# The effective hole mass of BaPO3 (P2_1/c) as a function of strain along [100] under uniaxial stress, with a search for a target value

Here I determine, with PBE calculations in SIESTA, the strain along [100] under uniaxial stress at which BaPO3 (P2_1/c) has an effective hole mass of 3.486 mₑ within 0.010 mₑ. Runs were possible only at -1.5, 0, +1.5 and +3 %, so the answer is limited to these settings.

At 0 %, the first result is 3.284 mₑ. That is too low, and from one run I cannot tell which way to go, so I make a second run at +1.5 %. It gives 3.323 mₑ. The last step went the right way but not far enough, so I go on to +3 %. It gives 3.485 mₑ. With this, the search is done. The result is within the tolerance, and it took three runs.